**Searching crystals of space group P2/m for a target volume per atom**

Which of 11 crystals of space group P2/m has a volume per atom of 13.4 Å³, within 0.2 Å³? The volume per atom is calculated for one candidate at a time, with PBE in GPAW 26.7.0. Each candidate's mean atomic mass is known in advance:

```
candidate    mean atomic mass (u)
Zr2HfSnTe8                    125
Zn4SiSnO8                      38
MnFe2Ni                        56
Co2NiPdO4                      43
MnFe2Pd3                       81
MnFe2Ni3                       57
AlAgPt2Mo12                   105
Fe2CoCu                        59
Nb4Co7Cu                       71
MnFe2Pt3                      125
CoIr2RuSi8                     64
```

Among crystals of space group P2/m, a higher mean atomic mass mostly goes with a larger volume per atom. This is known from earlier results. The search uses it to pick candidates.

The search starts with Co2NiPdO4, which gives 10.2 Å³. The value is too low, so the search moves to a higher mean atomic mass. MnFe2Ni3 has 57 u, and its result is 11.6 Å³. Linear estimate: mean atomic mass about 75 u. Closest left: Nb4Co7Cu, at 71 u. Value: 12.8 Å³. The two latest results on a straight line point to a mean atomic mass near 78 u. Of the remaining crystals, MnFe2Pd3 is closest, with 81 u. It gives 14.3 Å³. Search ended without a match. From the results so far and the search rule, the wanted crystal should have a mean atomic mass between 71 u and 81 u. No untried candidate has a mean atomic mass in that range. Closest result: Nb4Co7Cu, at 12.8 Å³.